Here we're looking for the share of Zr replaced by Ti that gives ZrRe2 (P6_3/mmc) a density of states near the Fermi level of 0.93 states/eV per atom, within 0.01 states/eV per atom. The calculations are done with PBEsol in the unnamed plane-wave code. We can only run it at 0, 25, 50, 75 and 100 %, so those are the settings to pick from.

First try: 25 %, which gives 0.98 states/eV per atom. The value is above the target, but one run doesn't tell us which way to move. At 0 % we get 0.94 states/eV per atom. So we're within the tolerance, and that ends the search.